### Films with (10-10) faces that contain selenium: looking for a given minimum direct gap

This search goes through 10 films with (10-10) faces that contain selenium to find one with a minimum direct gap of 2.65 eV within 0.06 eV. Candidates are calculated one by one using r2SCAN in VASP.

The table below lists the mean nearest-neighbour distance of each candidate, taken from earlier calculations.

| candidate | crystal structure | film | mean nearest-neighbour distance (Å) |
|---|---|---|---|
| CdSe(10-10) | wurtzite | 15.2 Å | 2.62 |
| CdPbSe2(10-10) | P6_3mc | 3.7 Å | 2.66 |
| Cd3TeSe2(10-10) | P6_3mc | 7.6 Å | 2.64 |
| Cd2SeS(10-10) | P6_3mc | 3.7 Å | 2.49 |
| Pb6Te5Se(10-10) | P-3m1 | 3.9 Å | 2.95 |
| Mg3Se2S(10-10) | P-3m1 | 9.8 Å | 2.50 |
| CdPbSeS(10-10) | P6_3mc | 3.6 Å | 2.61 |
| HgSe(10-10) | P3_121 | 9.8 Å | 2.51 |
| ZnSe(10-10) | P6_3mc | 3.5 Å | 2.37 |
| ZnPbSeS(10-10) | P6_3mc | 6.8 Å | 2.49 |

Earlier results for films with (10-10) faces that contain selenium show that those with a larger mean nearest-neighbour distance mostly have a smaller minimum direct gap. We use this to guide the choice. We start with CdPbSeS(10-10), which gives 2.02 eV. That is too low, so we move to a crystal with a smaller mean nearest-neighbour distance: Cd2SeS(10-10), at 2.49 Å. It gives 2.07 eV. Since the result is too low, the next candidate should have a smaller mean nearest-neighbour distance. We take ZnSe(10-10) (2.37 Å) and get 2.65 eV. With this result, the crystal we were after has been found.